# Tuning the volume per atom of SiC (zinc blende) by means of the strain along [110] under uniaxial stress

Target: a volume per atom of 10.56 Å³ for SiC (zinc blende), within 0.01 Å³. The setting varied is strain along [110] under uniaxial stress, and each run is carried out with PBEsol in GPAW. The permitted settings are fixed at 0, +0.8, +1.6 and +2.4 %, and no other values can be requested.

Starting at 0 % gives a value of 10.39 Å³. Because stretching a crystal usually gives it more volume and the current value is too low, the workflow selects +1.6 % as the next setting. It returns 10.50 Å³.

Drawing a straight line through the two most recent points suggests about +2.47 %. The closest setting that can be used is +2.4 %, yielding 10.56 Å³. With this value inside the tolerance, the workflow finishes.